## Searching crystals that contain magnesium for a wanted minimum direct gap

The task is to find a crystal among 12 crystals that contain magnesium whose minimum direct gap is 1.54 eV. A deviation of 0.10 eV is allowed. We calculate one candidate after another with LDA in Quantum ESPRESSO 7.5.

The mean nearest-neighbour distance of each candidate was calculated earlier. The next table gives these values.

```
candidate            mean nearest-neighbour distance (Å)
MgTi2O5 (Cmcm)                                      1.87
MgO (zinc blende)                                   1.96
Mg4ZnCdO6 (P2/m)                                    2.09
MgZn2S3 (P3m1)                                      2.31
MgSiO3 (R3c)                                        1.80
MgZnO2 (P-6m2)                                      1.98
MgO2 (Pa-3)                                         1.67
MgGeN2 (P3m1)                                       1.86
MgZn3CdS5 (R3m)                                     2.32
Mg2RuH6 (Fm-3m)                                     1.81
MgHF (half-Heusler)                                 2.08
MgZn2Se3 (P3m1)                                     2.43
```

The choice is guided by earlier results for crystals that contain magnesium. In those, the mean nearest-neighbour distance and the minimum direct gap mostly move in opposite directions. A larger mean nearest-neighbour distance therefore points to a smaller minimum direct gap.

1. The first calculation is for Mg4ZnCdO6. It gives 2.75 eV.
2. Too high. We move to a larger mean nearest-neighbour distance and choose MgZn2S3 (2.31 Å). The result is 2.29 eV.
3. The last result is too high. We therefore try MgZn2Se3, whose mean nearest-neighbour distance of 2.43 Å is larger. This gives 1.46 eV.

This crystal meets the tolerance. The search ends after three runs.